The aim of this numerical experiment is to find, among 11 films with (001) faces, one whose electron affinity is 3.99 eV within 0.10 eV. The electron affinity is calculated with LDA in Quantum ESPRESSO, one candidate at a time. Before these calculations, the crystal structures had been relaxed with r2SCAN. For each candidate, the band gap is already known from previous calculations, as the table shows.

| candidate | crystal structure | film | band gap (eV) |
|---|---|---|---|
| CaI2(001) | Pnnm | 13.7 Å | 3.50 |
| NaSbO2(001) | C2/c | 10.9 Å | 1.68 |
| SiGeO4(001) | P-42_1m | 11.2 Å | 1.05 |
| LiScO2(001) | P4_12_12 | 9.9 Å | 3.43 |
| AlSiP3(001) | Pnma | 12.1 Å | 0.39 |
| TaAlO4(001) | P2/c | 7.3 Å | 2.93 |
| TaNO(001) | P2_1/c | 10.3 Å | 1.80 |
| PbTe(001) | rock salt | 19.3 Å | 0.95 |
| GeO2(001) | P4_12_12 | 10.8 Å | 2.12 |
| Al2Ge2O7(001) | C2/c | 4.6 Å | 3.29 |
| LiInSi2O6(001) | C2/c | 10.1 Å | 1.61 |

Among films with (001) faces, a larger band gap has in earlier results mostly gone together with a smaller electron affinity. The search uses this to decide which candidate to try.

1. As the first candidate we take CaI2(001). Its electron affinity comes out at 2.80 eV.
2. Because the last result is too low, we move to GeO2(001), whose band gap of 2.12 eV is smaller. The calculation yields 6.14 eV.
3. The straight line through the last two results hits the target near 3.01 eV in band gap. Of the crystals left, TaAlO4(001) is nearest, with 2.93 eV. It comes out at 4.01 eV.

Since the value falls inside the tolerance, the search ends here with this crystal as the one sought.